Which of these 16 crystals that contain magnesium has a density of 2.28 g/cm³? We accept anything within 0.20 g/cm³ and check candidates one by one with PBE calculations in the unnamed plane-wave code. The mean atomic mass is known for each crystal on the list:

| candidate | mean atomic mass (u) |
|---|---|
| Mg5SiSb2 (P4/mmm) | 49.14 |
| MgCd2SO2 (I4/mmm) | 52.20 |
| Mg2Be (rutile) | 19.21 |
| MgTlF4 (P6/mmm) | 50.78 |
| Mg2Si3N3 (Fmmm) | 21.86 |
| Mg3Hf (I4/mmm) | 62.85 |
| MgBr3 (P4/mmm) | 66.00 |
| MgW (Cmmm) | 104.07 |
| MgH4 (I-4m2) | 5.67 |
| MgNb2O4 (spinel) | 39.16 |
| MgZn3O4 (P4/mmm) | 35.56 |
| MgF2 (Pa-3) | 20.77 |
| MgCd3O4 (Pm-3m) | 53.19 |
| MgB2 (fluorite) | 15.31 |
| MgTe (zinc blende) | 75.95 |
| Mg3CdS2 (P6/mmm) | 41.57 |

We can use a trend from earlier results: among crystals that contain magnesium, the mean atomic mass and the density mostly rise together. So when the density should be higher, we pick a candidate whose mean atomic mass is higher. Our first choice is MgCd3O4, and we get 6.89 g/cm³. Too high. MgH4, whose mean atomic mass is 5.67 u, is lower in mean atomic mass and gives 0.92 g/cm³. A straight line through the last two results puts the target at a mean atomic mass of about 16.50 u. Of the crystals left, MgB2 comes closest with 15.31 u, and it gives 2.06 g/cm³. Linearly, the last two results point to a mean atomic mass near 17.17 u. The closest candidate still open is Mg2Be at 19.21 u, which gives 1.54 g/cm³. Mg2Be doesn't follow the rule of thumb, since its result lies further from the target. So there is more to it than the mean atomic mass. With the value below the target, Mg2Si3N3 is tried next for its higher mean atomic mass of 21.86 u. The result is 2.25 g/cm³. That matches the target of 2.28 g/cm³, and we can stop after five runs.